How the pressure can be chosen to give Pb5Te4S (I4/mmm) a set lattice parameter c

For Pb5Te4S (I4/mmm), we look for the pressure that brings the lattice parameter c to 31.44 Å, allowing a deviation of 0.04 Å, and we do so by running PBEsol calculations in VASP. We should keep in mind that runs are possible only at 0, 1, 2, 3 and 4 GPa.

At 0 GPa, the first calculation gives a value of 31.66 Å. To correct a value that is too high, we use the fact that pressure usually shortens the lattice parameters. It points to 2 GPa as the next setting, for which we find 31.25 Å. A linear estimate from the last two runs places the target near 1.1 GPa. The nearest setting we can use is 1 GPa, and there the calculation gives 31.44 Å. Since this is within the tolerance of the target, the search ends at this point.